The aim was to find the biaxial strain in the (001) plane at which the basal-plane lattice thermal conductivity at 300 K of Ga3P2N (I-4m2) reached 31.76 W/(m K), within 0.40 W/(m K). This was done with PET-OMat-S calculations in UPET 0.3.1. Runs could be performed only at -0.75, 0, +0.75 and +1.5 %.

A first run was made at +1.5 % and gave 23.06 W/(m K). At the outermost setting the value was too low. This left the settings on one side only, and of these +0.75 % was taken next. It gave 26.05 W/(m K). A straight line through the last two runs reached the target at about -0.68 %. The nearest available setting was -0.75 %, which gave 31.95 W/(m K). This met the target within the tolerance, which concluded the search.

All runs described above are listed below in the order in which they were carried out.

```
strain (%)  basal-plane lattice thermal conductivity at 300 K (W/(m K))
1.5                                                               23.06
0.75                                                              26.05
-0.75                                                             31.95
```